### Adjusting biaxial strain in the (001) plane to reach a specified volume per atom in YSe (rock salt)

For YSe (rock salt), the biaxial strain in the (001) plane is varied until the volume per atom comes to 22.009 Å³, within 0.100 Å³. The calculations use PBEsol in VASP 6.6.1. The choice of setting is restricted to -2.4, -1.2, 0, +1.2 and +2.4 %.

The search begins at 0 %, which gives 23.045 Å³.

Value too high. The correction follows from the fact that stretching a crystal usually gives it more volume, so -2.4 % is run next and gives 22.059 Å³.

This matches the target within tolerance. Two runs in total.